Which of 12 crystals that contain calcium has a formation energy of -0.50 eV/atom, within 0.10 eV/atom? We calculate the formation energy for one candidate at a time, using MACE-MPA-0 in MACE.

The volume per atom of each candidate has been calculated before. These results are collected below.

```
candidate,structure,volume per atom (Å³)
BaCa2PbSe,P4/mmm,38.670
BaCaSn2O6,Imm2,13.866
CaYMg4,F-43m,27.098
Ca5Si3,I4/mcm,26.939
SrCaCd2,Heusler,31.370
CaIrSO2,P4/mmm,15.256
Ca2ZrHfO6,R3m,14.416
BaCaTi2O6,Fm-3m,12.464
Ba2Ca2HfTi3O12,P-4,12.775
SrCaO2,P-6m2,15.928
SrCaZr2Nb4O16,C2,12.585
CaTl,CsCl type,29.665
```

Among crystals that contain calcium, a larger volume per atom has mostly gone with a higher formation energy in earlier results. This helps us decide which candidate to try. We start the search with BaCaSn2O6 and obtain -2.33 eV/atom. The value is below the target. We therefore choose Ca5Si3, which has a larger volume per atom of 26.939 Å³, and obtain -0.49 eV/atom. That value is near enough to the target, and we stop here with this crystal.